Among 15 crystals that contain indium, a crystal with a minimum optical phonon frequency of 36.3 cm⁻¹ (tolerance 2.0 cm⁻¹) is sought. Candidates are calculated one after the other with PET-OMAD-S using UPET. In the following table, the bulk modulus known from earlier calculations is shown for each candidate.

| candidate | structure | bulk modulus (GPa) |
|---|---|---|
| AlIn7N8 | Pm | 138 |
| In5As3P2 | R3m | 57 |
| InAuSn | Amm2 | 68 |
| Zn3In2Si3N8 | Pm | 167 |
| In7SbAs5P | R3m | 53 |
| In7BAs8 | Pmm2 | 57 |
| GaIn3Sb3P | Pmm2 | 47 |
| InCl | Cmcm | 22 |
| In2PbP2 | Cmcm | 44 |
| Al2InBiP2 | Cm | 60 |
| GaIn4As5 | Cm | 54 |
| AlIn2N3 | P-3m1 | 188 |
| Al2InP3 | Imm2 | 76 |
| CuInS2 | P-4m2 | 73 |
| InAs | NiAs type | 64 |

For crystals that contain indium, a higher minimum optical phonon frequency has mostly been found together with a higher bulk modulus in earlier results, and candidates are chosen on this basis. For GaIn4As5, the first candidate, a minimum optical phonon frequency of 46.1 cm⁻¹ is calculated. Since the result is too high, a lower bulk modulus is required. The candidate In2PbP2 (44 GPa) gives 30.0 cm⁻¹. By a straight line through the last two points, the target lies near a bulk modulus of 48 GPa. GaIn3Sb3P, with 47 GPa, comes closest and gives 36.0 cm⁻¹. The search is ended here, since this crystal is the one sought. It was found after three runs.